## Finding the biaxial strain in the (0001) plane at which Zn2SeS (P3m1) reaches a wanted mean nearest-neighbour distance

This search targets a mean nearest-neighbour distance of 2.3829 Å (within 0.0020 Å) for Zn2SeS (P3m1), varying the biaxial strain in the (0001) plane. All runs use MACE-MPA-0 in MACE. Runs can be performed at -3.6, -2.4, -1.2 and 0 %, but not at any intermediate setting.

Starting at −3.6 %, we obtain 2.3710 Å. Because stretching a crystal usually moves its atoms apart, a value that is too low points toward −1.2 %. That run gives 2.3916 Å. The last two runs suggest, on a straight line, a setting of about −2.2 %. We use −2.4 % and get 2.3817 Å. This lies within the tolerance, which completes the search.